Search for a specific minimum optical phonon frequency among crystals of space group Cm

The question is which of 12 crystals of space group Cm has a minimum optical phonon frequency of 43.5 cm⁻¹, within 2.0 cm⁻¹. The minimum optical phonon frequency was calculated for one candidate at a time, with PBEsol in the unnamed code. Earlier calculations provide the mean nearest-neighbour distance for every candidate, as shown in the following table.

```
candidate,mean nearest-neighbour distance (Å)
La2SiGeO7,1.8130
SiGe3Sn2N8,1.9464
Ga5AsP4,2.3595
Cu2HgSiTeSeS2,2.3115
MgCd5S6,2.4902
AlIn2BiAs2,2.5758
Si7Ge4C,2.2283
In7AsP6,2.5502
Al2InBi2As,2.5977
GaIn3Sb4,2.7357
Li2MgSiSe3S,2.3005
Cd2PbTe2Se,2.7704
```

The choice of the next candidate is guided by earlier results for crystals of space group Cm, in which a larger mean nearest-neighbour distance mostly coincided with a lower minimum optical phonon frequency.

1. The calculation for SiGe3Sn2N8, the first candidate, gives 124.9 cm⁻¹.
2. Since the result is above the target, I chose a crystal with a larger mean nearest-neighbour distance, namely GaIn3Sb4 (2.7357 Å), which gave 31.8 cm⁻¹.
3. A linear estimate from the last two points places the target near a mean nearest-neighbour distance of 2.6365 Å. The closest remaining candidate is Al2InBi2As, at 2.5977 Å, which yielded 28.0 cm⁻¹.
4. Contrary to the expected trend, Al2InBi2As took the result further from the target. The mean nearest-neighbour distance alone does not decide the outcome. Since the result is below the target, I chose a crystal with a smaller mean nearest-neighbour distance, namely MgCd5S6 (2.4902 Å), which gave 43.0 cm⁻¹.

This is the crystal in question, and the search ends after four runs.